A target shear modulus among crystals that contain oxygen

The target is a shear modulus of 20.2 GPa with a tolerance of 3.0 GPa, among 11 crystals that contain oxygen. Calculations use PBE in VASP, one candidate at a time. From earlier calculations, the candidates have the following volumes per atom:

```
candidate,structure,volume per atom (Å³)
Hf2SiGeO8,Immm,10.8
HfSiGe2O8,P2,9.8
ZnSiO3,C2/m,9.8
Na4SeSO8,F222,13.9
CsLiMoO4,F-43m,22.1
ScAlCu2O4,P-3m1,11.7
ZnO,P4_2/mnm,13.0
TeO2,rutile,14.8
NaNbO3,P4/mbm,12.2
MgIn4CdO8,F-43m,13.9
SrTi2SnO6,Fm-3m,12.3
```

In earlier results on crystals that contain oxygen, the shear modulus was mostly lower for those with a larger volume per atom. This trend guides the choice.

The first candidate is ScAlCu2O4, with a shear modulus of 54.5 GPa. This is too high, so the next candidate has a larger volume per atom: Na4SeSO8, at 13.9 Å³. It gives 20.5 GPa. This is the crystal the search was looking for. It took two runs.